Using the unnamed code with PBEsol, we search for the strain along [010] under uniaxial stress at which the volume per atom of Si2GeN4 (P1) comes to 11.128 Å³ within 0.004 Å³. The calculations are limited to a fixed set of settings, namely -0.5, 0, +0.5 and +1 %.

At +1 %, the starting point, the result is 11.185 Å³.

So far the value is too high. Since stretching a crystal usually gives it more volume, the next run moves to the side that this points to, with 0 %, and gives 11.130 Å³. This is close enough to the target of 11.128 Å³, within the tolerance, and the search ends after two runs.